Which of 10 crystals of space group Pm that contain sulfur has a lattice parameter b of 4.009 Å, within 0.030 Å? The lattice parameter b is calculated with LDA in CP2K, one candidate at a time.

Each candidate's mean atomic mass is already available. The table shows it:

\begin{tabular}{lr}
\hline
candidate & mean atomic mass (u) \\
\hline
Al4Te2SeS & 59.3 \\
TiMoTeSe2S & 76.9 \\
ZrTiS6 & 41.4 \\
InBi2SbTe4S2 & 122.9 \\
Sb4Se3S3 & 82.0 \\
Zn2CdHgSe2S2 & 83.2 \\
Sb4TeSe3S2 & 91.6 \\
In4Te2SeS & 103.2 \\
Ga4Te2SeS & 80.6 \\
Mo4Te2SeS5 & 73.2 \\
\hline
\end{tabular}

We rely on a trend seen in crystals of space group Pm that contain sulfur. There, the lattice parameter b is mostly larger when the mean atomic mass is higher. The trend applies only to crystals of space group Pm that contain sulfur.

ZrTiS6 is calculated first and gives 3.453 Å.

This is too low. The next candidate should have a higher mean atomic mass. Ga4Te2SeS, at 80.6 u, gives 3.857 Å.

A linear estimate from the last two results points to a mean atomic mass of about 95.3 u. The closest candidate left is Sb4TeSe3S2, with 91.6 u. Its result is 4.005 Å.

Its result meets the target of 4.009 Å. This crystal is the answer.